For Al5InN6 (P3m1), the goal is a minimum direct gap of 1.604 eV within 0.010 eV, and LDA calculations in GPAW 26.7.0 are used to find the biaxial strain in the (0001) plane that achieves it. Only the settings -2.4, -1.6, -0.8 and 0 % were available for the calculations, and any answer must be drawn from them.

A first calculation at -2.4 % gives 1.344 eV.

With the first run at a limit of the range and its value too low, the search could move in one direction only. It turned next to -1.6 %, and the result was 1.437 eV.

A linear estimate from the last two runs points to about -0.16 %, so we run at 0 %, the closest available setting, and obtain 1.597 eV.

The result falls within the tolerance, which ends the search after three runs.